Among 17 crystals that contain oxygen, the search looks for one with an electronic permittivity of 9.379 (within 0.300). Each candidate is calculated separately with PBE+D3(BJ) in VASP. Earlier calculations give the band gap for every candidate, as shown in the following table.

| candidate | structure | band gap (eV) |
|---|---|---|
| LiIO4 | I4_1/a | 1.6 |
| SnO2 | P6_3mc | 1.6 |
| SbOF | P2_1/c | 3.0 |
| SiGeCO2 | C222_1 | 2.1 |
| AlBiO3 | R3m | 2.5 |
| WMoO4 | Cm | 0.8 |
| LiS2ClO2 | Imm2 | 1.9 |
| PtO2 | CdI2 type | 1.3 |
| SiO2 | I4/mcm | 4.8 |
| Bi2IBrO2 | P4mm | 1.6 |
| MgGeO3 | P4mm | 1.3 |
| AlBiO3 | R3c | 2.8 |
| LuScBr2O2 | P4mm | 3.5 |
| SiGe3C2O4 | C2 | 1.7 |
| PtSO | R3m | 1.1 |
| LiHO | P2_1/m | 4.6 |
| Ag2TeO3 | Pma2 | 1.3 |

Among crystals that contain oxygen, earlier results suggest that the electronic permittivity mostly falls as the band gap rises. The search uses this to choose the next candidate.

The search starts with AlBiO3 (R3m), whose electronic permittivity turns out to be 6.054.

That is below the target. The next candidate therefore has a smaller band gap: WMoO4, at 0.8 eV, which gives 9.346.

This crystal fits the search, and no further candidates are needed.